Search among 10 films that contain silicon for a work function of 4.58 eV, within 0.04 eV. Each candidate is calculated separately with PBE, using VASP 6.6.1.

From earlier calculations, the mean nearest-neighbour distance of every candidate is known. The values are:

<table>
<tr><th>candidate</th><th>crystal structure</th><th>film</th><th>mean nearest-neighbour distance (Å)</th></tr>
<tr><td>LaSi(100)</td><td>Cmcm</td><td>4.6 Å</td><td>2.6640</td></tr>
<tr><td>Co3RuSi4(001)</td><td>–</td><td>9 Å, Ru at the surface</td><td>2.3217</td></tr>
<tr><td>NiIrSi2(110)</td><td>Pmc2_1</td><td>8.7 Å</td><td>2.3191</td></tr>
<tr><td>LaNiSi2(001)</td><td>Cmcm</td><td>4.1 Å</td><td>2.4968</td></tr>
<tr><td>PdSi(001)</td><td>P4/nmm</td><td>5.0 Å</td><td>2.4605</td></tr>
<tr><td>CoNiSi4(100)</td><td>C2/m</td><td>6.2 Å</td><td>2.2899</td></tr>
<tr><td>TiSi(001)</td><td>Pnma</td><td>12.5 Å</td><td>2.4700</td></tr>
<tr><td>TiPtSi2(100)</td><td>Pmn2_1</td><td>7.1 Å</td><td>2.4273</td></tr>
<tr><td>CoSi2(110)</td><td>fluorite</td><td>3.8 Å</td><td>2.2865</td></tr>
<tr><td>CoNiSiGe(001)</td><td>P2_1</td><td>4.6 Å</td><td>2.3513</td></tr>
</table>

Earlier results for films that contain silicon show that those with a larger mean nearest-neighbour distance mostly have a smaller work function. This guides the choice of the next candidate.

The search begins with CoSi2(110), which gives 4.75 eV. Too high, so a larger mean nearest-neighbour distance is chosen: NiIrSi2(110), at 2.3191 Å. Result: 4.58 eV. With 4.58 eV, NiIrSi2(110) fulfils the condition after two runs.